Share of P replaced by Sb as a route to a target mean nearest-neighbour distance in Al2AsP (R3m)

At what share of P replaced by Sb does the mean nearest-neighbour distance of Al2AsP (R3m) reach 2.479 Å within 0.006 Å? Runs with PBE in GPAW 26.7.0 settle this. Calculations are available only at 0, 33.3, 66.7 and 100 %, so the answer must be chosen from these settings.

In the first run, at 0 %, the value obtained is 2.412 Å. The value from the first run, made at a limiting setting, falls below the target. The search therefore continues on the only side left, where 33.3 % gives 2.444 Å. From a linear estimate based on the last two runs, the target should lie near 70 %. The run at 66.7 %, the nearest available setting, gives 2.480 Å. This meets the target of 2.479 Å within the tolerance, and no further runs are needed.

The table that follows gives each run in turn, from first to last.

<table>
<tr><th>share replaced (%)</th><th>mean nearest-neighbour distance (Å)</th></tr>
<tr><td>0</td><td>2.412</td></tr>
<tr><td>33.3</td><td>2.444</td></tr>
<tr><td>66.7</td><td>2.480</td></tr>
</table>